Target: a mean nearest-neighbour distance of 2.1103 Å for LiZnPS4 (I-4), within 0.0020 Å, set by pressure. Runs use PBEsol in VASP. Runs can be performed at 0, 1.5, 3 and 4.5 GPa and at no other setting.

A first run at 1.5 GPa yields 2.1301 Å. Because pressure usually brings the atoms closer together, a value that is too high calls for a move to 4.5 GPa. That setting gives 2.1109 Å. This meets the target within the tolerance, and no further runs are needed.